Out of 9 crystals that contain barium, we want the one with an effective electron mass of 0.711 mₑ within 0.010 mₑ. The effective electron mass comes from PBEsol calculations in FLEUR MaX-R8.1, done candidate by candidate. Before these calculations, all structures had been relaxed with r2SCAN. The table below lists the band gap of each candidate, taken from earlier calculations.

```
candidate           band gap (eV)
BaSr2O3 (Cmcm)              2.690
BaPtS3 (P6_3/mmc)           0.622
Ba2TaAlO6 (Fm-3m)           3.605
BaSrPb2O6 (Imm2)            0.349
KBaHfNbO6 (F-43m)           2.402
BaCaZrTiO6 (F-43m)          2.385
BaCaTi2O6 (P4/mmm)          1.805
BaTiSO2 (P4/mmm)            0.565
Ba2ZrTiO6 (Fm-3m)           2.332
```

Among crystals that contain barium, a larger band gap mostly goes with a larger effective electron mass, according to earlier results. This tells us where to look first. Our first calculation is for KBaHfNbO6: 0.484 mₑ. To bring the value up we choose a larger band gap: Ba2TaAlO6 has 3.605 eV and gives 0.852 mₑ. To bring the value down we choose a smaller band gap: BaSr2O3 has 2.690 eV and gives 0.715 mₑ. BaSr2O3 meets the target with 0.715 mₑ, after three runs.